For Sc3AlO6 (R3) we ask which share of Sc replaced by Ga gives a formation energy of -3.33 eV/atom within 0.09 eV/atom. The answer comes from a series of PW91 calculations carried out in SIESTA 5.4.2. Our choice is restricted to 0, 33.3, 66.7 and 100 %, because these are the only settings at which a run can be done.

Our first calculation is at 100 %. It gives -2.17 eV/atom. With the first run at one end of the range giving too high a value, the search can only continue toward the other end. The next step is 66.7 %, which yields -2.60 eV/atom. Drawing a straight line through the last two points, we expect the target at about 10 %. At 0 %, the nearest setting we can use, the result is -3.51 eV/atom. The target is bracketed by 0 % and 66.7 %. A run at 33.3 %, between the two, gives -3.05 eV/atom. No available setting meets the target. The neighbouring settings 0 % and 33.3 % bracket -3.33 eV/atom, yet neither result is within the tolerance. We keep 0 % as the closest, with -3.51 eV/atom, and note that a straight line between the two results crosses -3.33 eV/atom at about 13 %.